The task is to find which of 14 crystals of three elements has an estimated Vickers hardness of 24.78 GPa, within 0.80 GPa. The estimated Vickers hardness is calculated for one candidate at a time with PBEsol in VASP.

Earlier calculations have already provided the bulk modulus of these candidates. They are listed here.

| candidate | bulk modulus (GPa) |
|---|---|
| AlInP2 (R3m) | 76 |
| Al4As3P (P-43m) | 76 |
| AlIn2P3 (Imm2) | 73 |
| Si4SnC5 (I-4m2) | 201 |
| Ga5InAs6 (P3m1) | 65 |
| In4SbAs3 (I-42m) | 52 |
| GeSiC2 (P3m1) | 204 |
| GaIn3N4 (Cm) | 144 |
| Ga4PN3 (P-43m) | 147 |
| B3PN2 (P3m1) | 253 |
| In3P2N (P3m1) | 77 |
| SiGe4Sn (P3m1) | 63 |
| AlInP2 (P-4m2) | 76 |
| AlGa3P4 (P-43m) | 85 |

To choose the next candidate, the workflow relies on earlier results for crystals of three elements: in these, a higher bulk modulus mostly comes with a higher estimated Vickers hardness. Our first calculation, for In4SbAs3, gives an estimated Vickers hardness of 3.72 GPa. The target lies above this result, so the search continues with GeSiC2, which has a higher bulk modulus of 204 GPa. It yields 25.33 GPa. Its result is within the tolerance, so the search stops here with this crystal as the answer.